The task: find, among 8 crystals of space group C2 that contain nitrogen, a crystal whose shear modulus is 89 GPa within 8 GPa. We run PBEsol in VASP, one candidate at a time. Here is the volume per atom of each candidate, as found in earlier calculations.

| candidate | volume per atom (Å³) |
|---|---|
| YAl2Ga2InN6 | 12.617 |
| ZrSi3Ge2N8 | 10.961 |
| HfSi3Ge2N8 | 10.877 |
| Ta3NbN4 | 10.654 |
| TaNb3N4 | 10.646 |
| Si3Ge2SnN8 | 11.004 |
| BaSrC4S4N4 | 19.820 |
| Si3Ge3N8 | 10.422 |

In earlier results for crystals of space group C2 that contain nitrogen, the shear modulus was mostly lower where the volume per atom was larger. This tells us which candidate to try next.

1. The first calculation, for TaNb3N4, gives a shear modulus of 255 GPa.
2. Too high. We move to a larger volume per atom and take BaSrC4S4N4, with 19.820 Å³, which gives 11 GPa.
3. Since that is too low, we choose YAl2Ga2InN6, with a smaller volume per atom of 12.617 Å³, and obtain 63 GPa.
4. That is too low, so the next pick has a smaller volume per atom: ZrSi3Ge2N8, at 10.961 Å³. It gives 88 GPa.

The search stops with this crystal, since it is the one we were looking for.